For BaGeO3 (cubic perovskite), which pressure brings the mean nearest-neighbour distance to 2.1178 Å, within 0.0020 Å? We calculate it with r2SCAN, using GPAW. Any run has to use one of 0, 2, 4 and 8 GPa. Settings in between are not available.

Run one, at 0 GPa: 2.1263 Å. The current value is too high, and pressure usually brings the atoms closer together. So the next run uses 4 GPa. The result is 2.1108 Å. A straight line through the last two runs reaches the target at about 2.2 GPa. The nearest available setting is 2 GPa, and it gives 2.1183 Å. That lands within the tolerance around the target 2.1178 Å, and we stop.

All the runs so far appear below, from first to last.

```
pressure (GPa)	mean nearest-neighbour distance (Å)
0	2.1263
4	2.1108
2	2.1183
```